### Finding a given change in volume per atom among phosphorus-doped crystals

Which of 9 phosphorus-doped crystals has a change in volume per atom of 5.043 %, within 0.100 %? The change in volume per atom is calculated with r2SCAN in VASP 6.6.1, one candidate at a time. The distance to the site's neighbours of every candidate has been calculated before. These values appear in the table.

```
candidate    crystal structure                     defect  mean distance to neighbours (Å)
ZnS                zinc blende  P-doped, cell of 32 atoms                            2.296
Si5Ge                       Cm  P-doped, cell of 36 atoms                            2.349
Zn2CdO3                 P6_3mc  P-doped, cell of 36 atoms                            2.408
Al2GaIn3N6                  Cm  P-doped, cell of 24 atoms                            2.211
CoSbS                    P2_13  P-doped, cell of 24 atoms                            2.359
Mo3Te4                     R-3  P-doped, cell of 28 atoms                            2.426
Nb2SnC                P6_3/mmc  P-doped, cell of 32 atoms                            2.374
Cd3Hg3Se4S2               P3m1  P-doped, cell of 36 atoms                            2.477
Si3Ge                     Imm2  P-doped, cell of 32 atoms                            2.359
```

For phosphorus-doped crystals, distance to the site's neighbours and change in volume per atom mostly move in opposite directions in earlier results. A larger distance to the site's neighbours thus points to a smaller change in volume per atom. This rule is limited to phosphorus-doped crystals.

We start with P-doped ZnS, which gives 0.378 %.

Too low. Next comes P-doped Al2GaIn3N6, whose distance to the site's neighbours is smaller at 2.211 Å. Its result is 4.995 %.

The result matches the target within the tolerance. The search ends with this crystal after two runs.